The question was which of these 12 crystals that contain arsenic has a transverse speed of sound of 2.459 km/s, give or take 0.030 km/s. I ran the candidates one by one with PET-OMat-S+D3(BJ) in UPET.

The table lists the mean nearest-neighbour distance of every candidate. These values come from earlier calculations.

| candidate | structure | mean nearest-neighbour distance (Å) |
|---|---|---|
| Ga4InAs5 | I-4 | 2.48 |
| Mg3As2 | P-3m1 | 2.65 |
| Ga7Sb3As4 | R3m | 2.51 |
| GaInBiAs | R3m | 2.58 |
| Co4SbAs3S4 | R3 | 2.29 |
| MgZnSi2As4 | I-4 | 2.40 |
| GaAs | zinc blende | 2.46 |
| Al5Ga3Sb7As | P1 | 2.60 |
| GaIn2As3 | I-4m2 | 2.57 |
| Al2In2SbAsP2 | Pm | 2.48 |
| In4SbAsP2 | Pm | 2.60 |
| Ga2AsP | Pmn2_1 | 2.38 |

I chose by mean nearest-neighbour distance. In earlier results for crystals that contain arsenic, crystals with a larger mean nearest-neighbour distance mostly have a lower transverse speed of sound.

I started with Co4SbAs3S4, which gave 3.827 km/s. The result was above the target. So I went to a larger mean nearest-neighbour distance and chose GaInBiAs (2.58 Å). That gave 1.872 km/s. That falls short. A crystal with a smaller mean nearest-neighbour distance should help, so I ran Ga4InAs5, whose mean nearest-neighbour distance is 2.48 Å. It gave 2.514 km/s. The value was too high, so the next candidate needed a larger mean nearest-neighbour distance. Ga7Sb3As4 has 2.51 Å. Its result was 2.454 km/s. That matches 2.459 km/s within the tolerance. This is the one. It took four runs.